I searched 8 crystals of two elements for a minimum direct gap of 1.95 eV, with a tolerance of 0.09 eV, calculating one candidate at a time with PBEsol+D3(BJ) in GPAW. Before these calculations, the geometries had already been relaxed with r2SCAN.

These are the candidates and their mean atomic mass, which I already had.

<table>
<tr><th>candidate</th><th>structure</th><th>mean atomic mass (u)</th></tr>
<tr><td>MgS</td><td>P6_3mc</td><td>28.18</td></tr>
<tr><td>MgO</td><td>P4_2/mnm</td><td>20.15</td></tr>
<tr><td>MgSe</td><td>P4_2/mnm</td><td>51.64</td></tr>
<tr><td>SiSe2</td><td>C222_1</td><td>62.01</td></tr>
<tr><td>SnSe2</td><td>C222_1</td><td>92.22</td></tr>
<tr><td>AuCl</td><td>I4_1/amd</td><td>116.21</td></tr>
<tr><td>GeSe2</td><td>C222_1</td><td>76.86</td></tr>
<tr><td>Al2O3</td><td>C2/m</td><td>20.39</td></tr>
</table>

For crystals of two elements, earlier results show that those with a higher mean atomic mass mostly have a smaller minimum direct gap, so I used that to guide the choice.

1. I started with MgSe, which gives 2.39 eV.
2. With the value too high, the next candidate is SiSe2, with a higher mean atomic mass (62.01 u). It yields 1.93 eV.

So this is the crystal I was looking for.